Which strain along [001] under uniaxial stress gives VMo4Si10 (I4/mmm) a density of 6.098 g/cm³, within 0.006 g/cm³? Each run is a PET-OMAD-S calculation in UPET 0.3.1. The available settings are -1.6, -0.8, 0, +0.8 and +1.6 %, and no runs can be made at other values.

Starting at -0.8 %, the result is 6.064 g/cm³.

Current value: too low. It is known that stretching a crystal usually lowers its density. This points to -1.6 % as the next setting, and it gives 6.095 g/cm³.

That is near enough to 6.098 g/cm³, so the search ends after two runs.